## Zn3HgSe2S2 (Cm): adjusting share of Zn replaced by Mg to reach a wanted mean nearest-neighbour distance

We want to find the share of Zn replaced by Mg at which Zn3HgSe2S2 (Cm) has a mean nearest-neighbour distance of 2.4062 Å, within 0.0030 Å. The runs are done with PET-OMat-S+D3(BJ), using UPET 0.3.1. It is worth stating the constraint explicitly: the only settings available for runs are 0, 33.3, 50, 83.3 and 100 %.

A first run at 50 % yields 2.4132 Å. We are too high, but one run does not show which direction lowers the value. A second run at 0 % gives 2.3867 Å. A linear estimate from the last two runs puts the target at roughly 37 %. The nearest setting is 33.3 %, which gives 2.4057 Å. With this the target of 2.4062 Å is reached within the tolerance, and the search ends after three runs.

The table below lists every run described above, in the order in which they were made.

```
share replaced (%)	mean nearest-neighbour distance (Å)
50	2.4132
0	2.3867
33.3	2.4057
```